Finding a crystal with a target Fermi velocity among crystals that contain erbium

Goal: find, among 9 crystals that contain erbium, one with a Fermi velocity of 0.94 ×10⁵ m/s (±0.03 ×10⁵ m/s). Each candidate is calculated in turn with PBE in VASP.

The table gives the mean atomic mass, known beforehand for all candidates.

| candidate | mean atomic mass (u) |
|---|---|
| LiErSe2 (R-3m) | 83 |
| ErS (zinc blende) | 100 |
| ErAuSn (half-Heusler) | 161 |
| ErBi (rock salt) | 188 |
| LiErHg2 (Heusler) | 144 |
| ErH2 (fluorite) | 56 |
| ErS (rock salt) | 100 |
| ErPtBi (half-Heusler) | 190 |
| ErAs (rock salt) | 121 |

For crystals that contain erbium, previous calculations show mean atomic mass and Fermi velocity mostly rising together: a higher mean atomic mass, a higher Fermi velocity. The choice follows from that.

1. First up: ErS (zinc blende), giving 0.46 ×10⁵ m/s.
2. Too low. A higher mean atomic mass should help, so the next candidate is LiErHg2, with a mean atomic mass of 144 u. It gives 2.63 ×10⁵ m/s.
3. Since the value is too high, the next candidate is ErAs, whose mean atomic mass is lower (121 u). Result: 0.73 ×10⁵ m/s.

The search stops here with no candidate found. Both the data so far and the guiding rule point to a mean atomic mass between 121 u and 144 u. No untried crystal has one in that range. The closest after three runs was the value for ErAs, 0.73 ×10⁵ m/s.